It was to be found which of 10 crystals of space group P-4m2 that contain tellurium reaches a band gap of 0.70 eV, within 0.08 eV. For this, the candidates were calculated one at a time with PBEsol, using Quantum ESPRESSO 7.5.

For each candidate, the mean atomic mass, which was known beforehand, is given in the following table.

```
candidate  mean atomic mass (u)
Ca4Te3Se                     78
Be2TeS                       44
ZrSnTe4                     120
Hg2TeSe                     152
Mg2TeSe                      64
AgInTe2                     119
Hg4TeS3                     128
NaLiHgTe2                    97
MgZnTe2                      86
Be4Te3Se                     62
```

The candidates were chosen with the help of earlier results for crystals of space group P-4m2 that contain tellurium, in which a higher mean atomic mass mostly goes together with a smaller band gap.

The first calculation was done for MgZnTe2 and gave a band gap of 1.54 eV. The result exceeded the target, and ZrSnTe4, whose mean atomic mass was 120 u, was chosen for its higher mean atomic mass. It gave 0.00 eV. A straight line through the last two results puts the target at a mean atomic mass of about 105 u. Of the candidates left, NaLiHgTe2 comes nearest (97 u), and it gave 0.30 eV. No crystal meeting the criteria was identified in three runs. A mean atomic mass in the range 86 u to 97 u is indicated by the results and by the rule used for the search, but no candidate that has not yet been tried lies in that range. The best result, 0.30 eV, was obtained for NaLiHgTe2.